I wanted to find which of 14 crystals with the rock-salt structure has a lattice parameter a of 6.22 Å, within 0.10 Å, calculating the lattice parameter a for one candidate at a time with PBEsol+D3 in GPAW. For every candidate, the mean atomic mass was known beforehand. It is listed below.

| candidate | mean atomic mass (u) |
|---|---|
| ZrC | 51.62 |
| CoO | 37.47 |
| TiC | 29.94 |
| HfC | 95.25 |
| KI | 83.00 |
| HfN | 96.25 |
| LiH | 3.97 |
| CsH | 66.96 |
| SnTe | 123.16 |
| AgCl | 71.66 |
| ZrS | 61.64 |
| LiF | 12.97 |
| PbTe | 167.40 |
| CaO | 28.04 |

To choose among the candidates, I rely on earlier results for crystals with the rock-salt structure, which show that those with a higher mean atomic mass mostly have a larger lattice parameter a.

I started with CoO and obtained 4.25 Å. The result is below the target. Next came SnTe, with a higher mean atomic mass of 123.16 u, which gave 6.23 Å. This is the crystal the search was meant to find, and no further candidates need checking.